We search 8 crystals of space group P4/mmm that contain ruthenium for one with a density of states near the Fermi level of 0.882 states/eV per atom (to within 0.010 states/eV per atom), calculating candidates one by one with r2SCAN+rVV10 in the unnamed plane-wave code.

The candidates and their known mean atomic mass are as follows.

```
candidate  mean atomic mass (u)
Al3NiRu2                     57
Al4Ni3Ru                     48
NiRuSi4                      45
Be2PtRu                      79
Ti3Ru2Mo                     74
Al2CoRu                      53
Ti5Ru3                       68
TaCo2Ru                     100
```

Since earlier results for crystals of space group P4/mmm that contain ruthenium mostly pair a higher mean atomic mass with a higher density of states near the Fermi level, we choose candidates accordingly.

The first candidate is Ti5Ru3, with a density of states near the Fermi level of 0.669 states/eV per atom. Since the value falls short, we try TaCo2Ru, whose mean atomic mass is higher at 100 u. It gives 0.880 states/eV per atom. This is the crystal we were after, which completes the search.